Tuning the density of SrMgHfTiO6 (F-43m) by pressure

At which pressure does the density of SrMgHfTiO6 (F-43m) come to 5.66 g/cm³, to within 0.01 g/cm³? This question is addressed through PBE calculations carried out in CP2K. Only the settings 0, 2, 4 and 8 GPa are open to calculation in the present work.

The initial run was made at 4 GPa and produced 5.79 g/cm³.

It is established that pressure raises the density. Given that the value so far is too high, the next setting to examine is 0 GPa, and its result is 5.66 g/cm³.

This lies within the tolerance of the target, and the search is concluded after two runs.